### Finding a crystal with a specified surface energy among films that contain tin

The search is for a crystal among 10 films that contain tin whose surface energy is 0.596 J/m² within 0.040 J/m². Calculations with SevenNet-0 in SevenNet 0.13.0 are done for one candidate at a time. Values of mean nearest-neighbour distance known from earlier calculations are listed below for each candidate:

```
candidate,crystal structure,film,mean nearest-neighbour distance (Å)
SnPbSe2(100),P4/nmm,6.5 Å,2.787
Ni3Sn4(001),C2/m,10.0 Å,2.554
AlAu2Sn(11-20),P-6m2,8.2 Å,2.653
Mg2SiSnN4(100),I-4,7.1 Å,1.860
BeSnP2(110),I-42d,7.6 Å,2.244
HfSnO4(100),C2/m,10.5 Å,2.065
GeSn(100),Fmmm,8.2 Å,2.731
SnGeSiC(11-20),P3m1,3.7 Å,2.040
SnPb3Te3Se(110),P4/mmm,9.7 Å,3.085
CuSnO2(100),I4mm,5.8 Å,1.991
```

For films that contain tin, earlier results show that a larger mean nearest-neighbour distance mostly goes with a lower surface energy. This was used to guide the choice. The first candidate is HfSnO4(100), for which a surface energy of 1.165 J/m² is obtained. As the result is above the target, Ni3Sn4(001) was chosen next for its larger mean nearest-neighbour distance (2.554 Å). This gives 0.611 J/m². The search therefore stops here, since this is the crystal that was sought.